At which biaxial strain in the (0001) plane does MgZrGe2O5 (P3m1) have a mean nearest-neighbour distance of 2.0451 Å, within 0.0010 Å? To be answered by rVV10 calculations in the unnamed code. Runs are available only at -0.75, 0, +0.75 and +1.5 %.

Initial setting 0 %, result 2.0533 Å.

The result is too high, and stretching a crystal usually moves its atoms apart. That points to -0.75 %, which was run next and gives 2.0453 Å.

This is within the tolerance around the target of 2.0451 Å, so the search ends here after two runs.